### Target density for Se2C (Pa-3): a search over pressure

Question: what pressure gives Se2C (Pa-3) a density of 3.19 g/cm³, within 0.03 g/cm³? The runs below use r2SCAN+rVV10 as implemented in VASP. I can run calculations only at the following settings: 0, 0.5, 1, 1.5 and 2 GPa.

I start at 2 GPa and obtain 3.72 g/cm³.
So far the result is too high. Because pressure raises the density, the next run used 1.5 GPa. It gives 3.62 g/cm³.
That moved toward the target without reaching it. The next run is further on, at 0.5 GPa, and gives 3.37 g/cm³.
A straight line through the last two runs reaches the target at about -0.22 GPa. The nearest available setting is 0 GPa, which gives 3.19 g/cm³.
It matches the target of 3.19 g/cm³ within the tolerance. Search complete.